Calculations with PBEsol, run in VASP, were used to find the pressure that brings the density of HfRh3 (Cu3Au type) to 14.276 g/cm³, allowing a deviation of 0.050 g/cm³. Calculations for this entry are available only at 0, 5, 10, 15 and 20 GPa.

The first run, at 0 GPa, gives 13.760 g/cm³. Given that pressure raises the density, a result that is too low calls for a move toward 5 GPa. The run there gives 14.027 g/cm³. A linear estimate from the last two results puts the target near 9.7 GPa, so the next run is at 10 GPa, the closest setting available, and gives 14.277 g/cm³. The result lies within the allowed deviation from the target, so the search ends after three runs.